The question for Pt (fcc) is at which biaxial strain in the plane normal to [111] its volume per atom reaches 15.48 Å³, within 0.02 Å³. I am answering it with r2SCAN calculations in the unnamed plane-wave code. Runs are possible only at 0, +0.42, +0.83, +1.25, +1.67, +2.08 and +2.5 %, so the answer has to come from these settings.

At 0 % I get 15.31 Å³. The value so far was too low. Since stretching a crystal usually gives it more volume, I moved to +1.25 %, on the side this points to, and obtained 15.47 Å³. Since this is within the tolerance, no further runs were needed.